### Finding the biaxial strain in the (0001) plane that gives MoSeS (R3m) a chosen density

At which biaxial strain in the (0001) plane does the density of MoSeS (R3m) reach 5.922 g/cm³ within 0.010 g/cm³? Determined by calculations with rev-vdW-DF2 in Quantum ESPRESSO 7.5. The available settings are limited to -1.5, -0.75, 0, +0.75 and +1.5 %.

Starting at 0 %, the result is 5.988 g/cm³. +0.75 % comes next, because the value is too high and stretching a crystal usually lowers its density. It yields 5.927 g/cm³. The search is complete after two runs, as this result lies within tolerance.